Matching a wanted elastic constant C33 within a set of crystals of the NiAs type

Which of 9 crystals of the NiAs type has an elastic constant C33 of 175 GPa, within 6 GPa? The elastic constant C33 is calculated for one candidate at a time, with PET-OMAD-S in UPET.

The table below shows the mean nearest-neighbour distance for each candidate. The values come from earlier calculations.

| candidate | mean nearest-neighbour distance (Å) |
|---|---|
| AlRu | 2.557 |
| BaO | 2.724 |
| AuSn | 2.816 |
| PtPb | 2.788 |
| VN | 2.046 |
| RhBi | 2.757 |
| CoBi | 2.638 |
| TiS | 2.448 |
| PdSb | 2.741 |

Among crystals of the NiAs type, a larger mean nearest-neighbour distance mostly goes with a lower elastic constant C33. This follows from earlier results and guides the search.

For PdSb, the first candidate, the calculated elastic constant C33 is 165 GPa. Since the value is too low, we move to a smaller mean nearest-neighbour distance. The candidate is BaO (2.724 Å), which gives 165 GPa. The result is below the target. The next choice is CoBi, with a smaller mean nearest-neighbour distance of 2.638 Å. It gives 178 GPa. This is the crystal we were looking for. No more candidates are needed.